Problem: for H4CN2O (P-42_1m), which pressure brings the density to 1.64 g/cm³ within 0.01 g/cm³? Each trial is an r2SCAN+D3(BJ) calculation in the unnamed plane-wave code. The search is restricted to 0, 2, 4 and 6 GPa, since no other settings can be run.

A first run at 2 GPa yields 1.55 g/cm³. The value is too low. We know that pressure raises the density, so 4 GPa is the setting to try, and it yields 1.64 g/cm³. This matches 1.64 g/cm³ within the tolerance, which ends the search.